### The pressure at which OsAsP (Pmn2_1) reaches the wanted lattice parameter b

Our aim was to tune the pressure until the lattice parameter b of OsAsP (Pmn2_1) came within 0.003 Å of 5.253 Å. All runs were done in the unnamed plane-wave code with PBE. The runs were limited to 0, 2, 4, 6 and 8 GPa, so no other settings were available to us.

The run at 4 GPa comes out at 5.280 Å. Since pressure usually shortens the lattice parameters and our value was too high, it made sense to try 6 GPa next. That run gave 5.265 Å. From a straight line through the last two runs we expect the target at about 7.6 GPa. The nearest setting is 8 GPa, giving 5.252 Å. The result at 8 GPa, 5.252 Å, is within the tolerance, so 8 GPa is our answer. The search took three runs.